This example searches among 10 silicon vacancies in crystals that contain tin. The goal is a defect formation energy of 3.5 eV, within 0.2 eV. Each run calculates one candidate with r2SCAN in the unnamed plane-wave code.

Each candidate's outward shift of the neighbours is known from earlier calculations and is shown in the table.

```
candidate   crystal structure                                                                                defect  mean outward shift of neighbours (Å)
Si2SnC3                    Cm                                            Si vacancy (site 1 of 4), cell of 23 atoms                                   0.4
SnGeSiC                    Pm                                           Si vacancy (next to 4 Ge), cell of 23 atoms                                  -0.5
SiGeSn2                  P3m1                                  Si vacancy (next to 1 Ge and 3 Sn), cell of 31 atoms                                  -0.3
Si3GeSnC3                P3m1                                            Si vacancy (site 1 of 3), cell of 31 atoms                                   0.2
Si5Ge3SnC3                 Cm                                            Si vacancy (site 1 of 5), cell of 23 atoms                                   0.2
Si3Sn                    R-3m                                           Si vacancy (next to 4 Si), cell of 31 atoms                                   0.0
Si4Sn3                    R3m                                            Si vacancy (site 8 of 8), cell of 41 atoms                                  -0.5
Si3SnC4                  P3m1  Si vacancy (site 2 of 3), −1.5% biaxial strain in the (0001) plane, cell of 31 atoms                                   0.2
SiGeSn                   P3m1                                  Si vacancy (next to 3 Si and 1 Sn), cell of 23 atoms                                  -0.5
Si4Ge3Sn                 P3m1                                           Si vacancy (next to 4 Si), cell of 31 atoms                                   0.0
```

What do earlier results tell us? For silicon vacancies in crystals that contain tin, the defect formation energy is mostly higher when the outward shift of the neighbours is larger. We pick candidates with this in mind.

The first candidate is the Si vacancy in SiGeSn2. Its defect formation energy comes out as 1.4 eV.

The value is below the target. The next candidate should have a larger outward shift of the neighbours. We take the Si vacancy in Si3Sn, whose outward shift of the neighbours is 0.0 Å. The result is 3.5 eV.

This crystal is the one we were looking for.